Searching films with (11-20) faces for a target ionisation energy

Here the task is to find, among 13 films with (11-20) faces, a crystal with an ionisation energy of 5.653 eV, within 0.050 eV. The ionisation energy is calculated in VASP with PBEsol, candidate by candidate. Previous calculations provide the band gap for all candidates.

| candidate | crystal structure | film | band gap (eV) |
|---|---|---|---|
| MgZnCdO3(11-20) | P3m1 | 9.3 Å | 0.68 |
| Cd5TeSeS3(11-20) | R3m | 6.4 Å | 1.57 |
| AgInTe2(11-20) | R3m | 6.6 Å | 0.15 |
| GaAlP2(11-20) | – | 8 Å, P at the surface | 1.21 |
| HgCdSe2(11-20) | P3m1 | 4.3 Å | 1.75 |
| Cd2SeS(11-20) | R3m | 4.2 Å | 2.00 |
| ZnHgSe2(11-20) | R3m | 10.4 Å | 0.86 |
| ZnSiN2(11-20) | R-3m | 5.6 Å | 1.12 |
| GaAlAs2(11-20) | R3m | 18.0 Å | 0.81 |
| Ag2IBr(11-20) | R3m | 8.9 Å | 1.70 |
| BaSrHgAs2(11-20) | P3m1 | 6.9 Å | 0.96 |
| ZnSnN2(11-20) | P3m1 | 5.1 Å | 0.28 |
| CdHgTeS(11-20) | P3m1 | 6.6 Å | 1.35 |

For films with (11-20) faces, previous results indicate that the ionisation energy is mostly higher where the band gap is larger. The search uses this to select candidates.

First, ZnSiN2(11-20) is calculated. Its ionisation energy comes out as 5.360 eV.

Since the value is too low, Cd5TeSeS3(11-20) is chosen next for its larger band gap of 1.57 eV. It yields 5.636 eV.

This crystal meets the target, and the search ends after two runs.